Searching among crystals that contain cadmium for a given longitudinal speed of sound

The question addressed here is which of 11 crystals that contain cadmium has a longitudinal speed of sound of 4.946 km/s, within 0.070 km/s. The longitudinal speed of sound is calculated with PBEsol in the unnamed code for one candidate at a time. For all candidates the mean atomic mass is known in advance, as the following table shows.

| candidate | mean atomic mass (u) |
|---|---|
| Cd4S3O (Pm-3m) | 70 |
| Cd2AsP3 (C2) | 65 |
| Mg2ZnCd2S5 (Imm2) | 50 |
| Mg2Cd4SeS5 (P3m1) | 61 |
| CdO (rock salt) | 64 |
| HfCdN2 (P3m1) | 80 |
| CdPbAs2 (I-42d) | 117 |
| Mg2Cd3Te5 (I-4m2) | 102 |
| CdTe (wurtzite) | 120 |
| CdAu2SnTe4 (I-42m) | 142 |
| Cd5PbS6 (C2/m) | 80 |

Among crystals that contain cadmium, a higher mean atomic mass has mostly gone together with a lower longitudinal speed of sound in earlier results, which provides a guide for the search.

For the first candidate, Mg2Cd4SeS5, the result is 4.413 km/s. This falls short of the target, and the search therefore turns to a crystal with a lower mean atomic mass, namely Mg2ZnCd2S5 (50 u). Its result is 4.939 km/s. This crystal thus meets the target of 4.946 km/s, which concludes the search.